Task: find which of 14 crystals of four elements had a maximum zone-centre phonon frequency without LO shift of 949 cm⁻¹, within 30 cm⁻¹. The maximum zone-centre phonon frequency without LO shift was calculated with PET-OMat-S+D3(BJ) in UPET, one candidate at a time.

Known from previous calculations, the volume per atom of the candidates was as follows.

\begin{tabular}{lrr}
\hline
candidate & structure & volume per atom (Å³) \\
\hline
MgZn4Se4S & R3m & 22.61 \\
MgScSe2I & P2/m & 26.68 \\
Ti3SnN4Cl4 & Cmm2 & 17.23 \\
Zr2BrN2Cl & R3m & 17.84 \\
V2Sn2SeS7 & P3m1 & 20.10 \\
GaIn4Sb2P3 & Cm & 27.73 \\
BiSbTe2Se & Pm & 31.12 \\
GaIn5As5P & P3m1 & 27.15 \\
AlGaSbP & R3m & 24.19 \\
K3LiCr2O8 & P-3m1 & 14.84 \\
Ga2In2TeSe3 & P3m1 & 28.17 \\
TaNb2BiO10 & Amm2 & 18.08 \\
Sc2PBrCl2 & P2/m & 27.06 \\
InBAsN & P-6m2 & 18.52 \\
\hline
\end{tabular}

For crystals of four elements, earlier results showed volume per atom and maximum zone-centre phonon frequency without LO shift moving in opposite directions: where the volume per atom was larger, the maximum zone-centre phonon frequency without LO shift was mostly lower. The candidates were chosen accordingly.

The search began with Sc2PBrCl2. Result: 430 cm⁻¹. Since the value was too low, the next candidate needed a smaller volume per atom. Zr2BrN2Cl, at 17.84 Å³, was run and gave 611 cm⁻¹. The last result was below the target. Next was K3LiCr2O8, chosen for its smaller volume per atom of 14.84 Å³, and it gave 961 cm⁻¹. Its result lay within the tolerance, so this was the crystal looked for. The search ended after three runs.